Crystal selection by minimum direct gap among crystals that contain manganese

This search determines which of 9 crystals that contain manganese reaches a minimum direct gap of 1.5 eV within 0.1 eV. The minimum direct gap is obtained with PBEsol in Quantum ESPRESSO 7.5, for one candidate per run.

Candidates and their known mean atomic mass:

```
candidate         mean atomic mass (u)
NaMnAs (P4/nmm)                  50.95
MnAl2O4 (spinel)                 24.70
MgMn2O4 (Fddd)                   28.31
Mn4ZnCdO8 (F222)                 37.54
LiMnF3 (R-3)                     23.77
RbMnSb (P4/nmm)                  87.39
SrMnO3 (I4/mcm)                  38.11
MnCdGeO4 (Imma)                  43.42
Mn3O4 (Fdd2)                     32.69
```

Earlier results for crystals that contain manganese show that those with a higher mean atomic mass mostly have a smaller minimum direct gap. This guides the choice of candidates.

Run 1, Mn3O4: 0.7 eV. Since the value falls short of the target, the search moves to a lower mean atomic mass. LiMnF3, at 23.77 u, gives 2.7 eV. Assuming a linear relation between the last two points gives 29.12 u. The remaining candidate closest to this in mean atomic mass is MgMn2O4 (28.31 u). Its value is 1.0 eV. The two most recent results, on a straight line, reach the target at a mean atomic mass of approximately 26.97 u. Calculated next: MnAl2O4 (24.70 u), with 2.3 eV. Outcome: no match. Expected range of mean atomic mass, derived from the results so far and the search rule: 24.70 u to 28.31 u. Untried candidates within this range: none. Closest computed value: 1.0 eV, for MgMn2O4. Runs performed: four runs.